Using LDA in CP2K, we calculate the electron affinity of one candidate at a time, looking among 10 films that contain cadmium for one that gives 5.3 eV within 0.1 eV. Before these calculations, the crystal structures had been relaxed with a different method, PBE.

Here is the band gap for each candidate, as found in earlier calculations.

```json
[
  {"candidate": "MgCd3O4(010)", "crystal structure": "Cm", "film": "8.9 Å", "band gap (eV)": 0.85},
  {"candidate": "K2CdSiSe4(100)", "crystal structure": "I-4", "film": "3.8 Å", "band gap (eV)": 1.44},
  {"candidate": "Mg3Zn4Cd2O9(010)", "crystal structure": "–", "film": "15 Å, Cd at the surface", "band gap (eV)": 0.80},
  {"candidate": "CdSn2Te2Se(010)", "crystal structure": "P2_1/m", "film": "4.4 Å", "band gap (eV)": 0.81},
  {"candidate": "ZnCd3Se2S2(010)", "crystal structure": "Cm", "film": "10.4 Å", "band gap (eV)": 1.30},
  {"candidate": "Zn3Cd2TeSe4(100)", "crystal structure": "Imm2", "film": "6.3 Å", "band gap (eV)": 1.41},
  {"candidate": "CdGeN2(11-20)", "crystal structure": "R3m", "film": "6.7 Å", "band gap (eV)": 0.38},
  {"candidate": "Cd4HgS5(11-20)", "crystal structure": "R3m", "film": "8.4 Å", "band gap (eV)": 1.29},
  {"candidate": "CdPbTeSe(11-20)", "crystal structure": "R3m", "film": "6.5 Å", "band gap (eV)": 1.51},
  {"candidate": "ZnCd2Hg2Te5(11-20)", "crystal structure": "R3m", "film": "4.6 Å", "band gap (eV)": 1.78}
]
```

Earlier results tell us something helpful about films that contain cadmium: those with a larger band gap mostly have a smaller electron affinity. We let this guide the search.

We start with Mg3Zn4Cd2O9(010). The calculation gives 5.0 eV. Too low. The next candidate should have a smaller band gap, so we take CdGeN2(11-20), at 0.38 eV, and get 5.3 eV. This lies within the tolerance, so the search ends with this crystal.